This section searches 15 films with (010) faces for one whose ionisation energy equals 5.957 eV, allowing a deviation of 0.090 eV. Each candidate is calculated separately in VASP 6.6.1 with PBEsol.

Previous calculations have established the band gap of each candidate. The table below presents these values.

| candidate | crystal structure | film | band gap (eV) |
|---|---|---|---|
| AlIn4As2P3(010) | Cm | 4.2 Å | 1.692 |
| AlGa2Sb2As(010) | Imm2 | 8.5 Å | 0.605 |
| GaInN2(010) | Pmc2_1 | 11.7 Å | 0.525 |
| CuAgSnSe3(010) | Cm | 4.1 Å | 0.599 |
| In3Sb2As(010) | Imm2 | 13.5 Å | 0.318 |
| LiInSe2(010) | Pna2_1 | 8.4 Å | 1.896 |
| RuP2(010) | Pnnm | 11.7 Å | 0.441 |
| Al5SbAs2P2(010) | Imm2 | 4.0 Å | 1.217 |
| Li2PdO2(010) | Immm | 7.6 Å | 0.945 |
| SnSiO4(010) | P2_1/c | 9.1 Å | 1.957 |
| HfZn2SnO6(010) | P2_1/c | 5.4 Å | 1.670 |
| BaSn2PbS4(010) | C2/m | 6.3 Å | 0.641 |
| CsPbI3(010) | Pnma | 4.8 Å | 3.120 |
| MgCd2HgSe4(010) | Cm | 8.6 Å | 1.395 |
| Al5SbAs3P(010) | Cm | 8.1 Å | 1.055 |

The choice of candidates draws on earlier results for films with (010) faces, which indicate that a larger band gap mostly goes together with a higher ionisation energy.

For AlGa2Sb2As(010), the first crystal considered, the ionisation energy comes out as 4.686 eV. The result is below the target, which points to a crystal with a larger band gap. For AlIn4As2P3(010), with a band gap of 1.692 eV, the value obtained is 5.395 eV. To raise the result, a candidate with a larger band gap is selected, namely SnSiO4(010) (1.957 eV). It yields 7.833 eV. The result is above the target, which points to a crystal with a smaller band gap. For LiInSe2(010), with a band gap of 1.896 eV, the value obtained is 6.037 eV. As this value is within the tolerance of the target, the search is concluded, and this crystal is the one sought.